**Which of the crystals that contain aluminium has the wanted band gap?**

Exercise: which of 15 crystals that contain aluminium has a band gap of 4.96 eV, within 0.10 eV? The band gap is calculated with PBEsol in FLEUR, one candidate at a time. All structures were first relaxed. This was done with LDA.

Each candidate comes with a known mean atomic mass, shown in the table.

| candidate | mean atomic mass (u) |
|---|---|
| Al2SbAs (R3m) | 63 |
| Al4SbAs2P (R3m) | 51 |
| Al2CoNi (P4/mmm) | 43 |
| Al2PdRu (P4/mmm) | 65 |
| Sc2AlInO6 (R3) | 33 |
| AlIn2AsP2 (P-3m1) | 66 |
| Al6Co2Ni (P-3m1) | 38 |
| AlN (NiAs type) | 20 |
| NbAlO4 (Cmmm) | 31 |
| AlCuO2 (R-3m) | 31 |
| GaAlSb2 (P3m1) | 85 |
| Al3CoAu (P3m1) | 67 |
| ScAlN2 (P4/mmm) | 25 |
| AlGaPN (P3m1) | 35 |
| NbAlRu2 (P4/mmm) | 81 |

Earlier results for crystals that contain aluminium show that those with a higher mean atomic mass mostly have a smaller band gap. We use this to choose the next candidate.

Start with Al6Co2Ni. Its band gap is 0.00 eV. The value is below the target. The next candidate should have a lower mean atomic mass. We take AlN, whose mean atomic mass is 20 u. The result is 4.90 eV. So this is the crystal we wanted. The search took two runs.